This entry tracks the search for the strain along [110] under uniaxial stress that brings the volume per atom of LaGa3Cu (I4mm) to 18.74 Å³, within 0.01 Å³, using PBEsol calculations in Quantum ESPRESSO. We only have calculations at -1, 0, +1 and +2 %, so those are the settings to choose from.

At 0 %, the first result is 18.55 Å³. The value so far is too low. Since stretching a crystal usually gives it more volume, the next setting to try is +1 %, which gives 18.65 Å³.

Going by a straight line through the last two runs, the target should be at about +1.9 %. Running at the nearest setting, +2 %, gives 18.74 Å³. It is within the tolerance, so the search is done after three runs.